At which share of P replaced by N does the maximum zone-centre vibration frequency of GaP (R-3m) reach 804.98 cm⁻¹, within 10.00 cm⁻¹? I answer this with r2SCAN calculations in the unnamed code. My calculations cover 0, 16.7, 66.7, 83.3 and 100 % and nothing else.

My first run is at 16.7 % and yields 627.23 cm⁻¹. As the value is too low and one run leaves the direction open, my second run is at 0 %, with 465.94 cm⁻¹. That moved away from the target, so the next run is at 66.7 %, on the other side, with 737.42 cm⁻¹. A linear estimate gives about 83 %. The nearest setting to that is 83.3 %, where the result is 781.57 cm⁻¹. I move further in the same direction to 100 %, since the last step was not enough. This gives 841.54 cm⁻¹. Between 83.3 % and 100 % there is no further setting to try, and the target of 804.98 cm⁻¹ lies between their results. Neither result is within the tolerance, so I report the closer one, 83.3 %, with 781.57 cm⁻¹. Linear interpolation suggests the target would be reached at about 90 %.